Target volume per atom for RuSi (P2_13): search over biaxial strain in the (110) plane

Using VASP 6.6.1 with RPBE, we vary the biaxial strain in the (110) plane for RuSi (P2_13) until its volume per atom comes to 13.36 Å³, within 0.03 Å³. Only the settings -0.75, 0, +0.75 and +1.5 % can be computed, and the search is restricted to them.

A first run at 0 % yields 13.44 Å³.

So far the result is too high. It is known that stretching a crystal usually gives it more volume. This points to -0.75 % as the next setting, which yields 13.31 Å³. Neither -0.75 % nor 0 % meets the tolerance, although the target of 13.36 Å³ lies between their results and the two settings are neighbours. The closest result is 13.31 Å³, from -0.75 %. Drawing a straight line between both results gives about -0.46 % for the target.